The task is to find the pressure that gives ScBO3 (R-3c) a lattice parameter a of 4.740 Å. The result may differ from the target by 0.001 Å. Each run uses PBEsol in VASP 6.6.1. We can run calculations at the following settings only: 0, 1.5, 3 and 4.5 GPa.

We begin with a run at 0 GPa. This gives 4.765 Å.

The current value is too high. From physics, pressure usually shortens the lattice parameters. The search therefore moves to 3 GPa. This run gives 4.748 Å.

A straight line through the two latest runs suggests about 4.4 GPa. The run is made at 4.5 GPa, the closest available setting. It gives 4.740 Å.

The result lies within the tolerance. The search took three runs in total.

The table below gives each run in turn. The sequence matches the order of the work.

| pressure (GPa) | a (Å) |
|---|---|
| 0 | 4.765 |
| 3 | 4.748 |
| 4.5 | 4.740 |